Task: find the biaxial strain in the (10-10) plane at which the density of GeSn2Se3 (P-3m1) reaches 6.318 g/cm³, within 0.020 g/cm³. Calculations with PBEsol in VASP 6.6.1 answer this. Permitted settings for the runs are -3, -1.5, 0, +1.5 and +3 %. Intermediate values are not available.

The first run, at +3 %, gives 5.965 g/cm³. Stretching a crystal usually lowers its density. As the value is too low, +1.5 % is the next setting to try. It gives 6.037 g/cm³.

A straight line through the last two runs reaches the target near −4.4 %. The nearest available setting, −3 %, gives 6.331 g/cm³. The target is met within the tolerance, which ends the search.